The question is at which pressure the lattice parameter a of Y2ScAlN4 (P2/m) reaches 5.5610 Å, to within 0.0030 Å. Calculations with VASP at the PBEsol level are used to answer it. Calculations are, however, available only at 0, 2, 4 and 6 GPa, so the answer must be drawn from these settings alone.

A first calculation at 0 GPa produces 5.6189 Å. Because pressure usually shortens the lattice parameters, a value that is too high indicates which side of the range to explore. The next run, at 4 GPa, yields 5.5785 Å.

Drawing a straight line through the two most recent results, one expects the target at roughly 5.7 GPa. At 6 GPa, the nearest available setting, the value is 5.5597 Å. As this is within the tolerance of the target, the search is complete, having required three runs in all.